At which biaxial strain in the (100) plane does Cu3Au7 (C2) attain a volume per atom of 16.78 Å³, within 0.02 Å³? PBE calculations in GPAW 26.7.0 address this. Runs are available at -3, -1.5, 0, +1.5 and +3 % and at no intermediate values.

The first run, at 0 %, gives 16.66 Å³. Because stretching a crystal usually gives it more volume, a result that is too low points to +1.5 % as the next setting. This run gives 16.78 Å³. Agreement with the target of 16.78 Å³ is within the tolerance, which concludes the search after two runs.